The density of Si7Ge3 (R3m) depends on the biaxial strain in the (0001) plane, and PBEsol runs in Quantum ESPRESSO are used to find where it reaches 3.29 g/cm³, within 0.01 g/cm³. The workflow accepts -1, 0, +1 and +2 % as settings and no others.

Starting at 0 %, the run returns 3.31 g/cm³. The current value is too high. Since stretching a crystal usually lowers its density, the next run uses +1 %, which gives 3.26 g/cm³. Between 0 % and +1 % the result passes the target of 3.29 g/cm³, but both values stay outside the tolerance and no further setting is available. The best result is 3.31 g/cm³, at 0 %. A straight line through the two results reaches the target at about +0.4 %.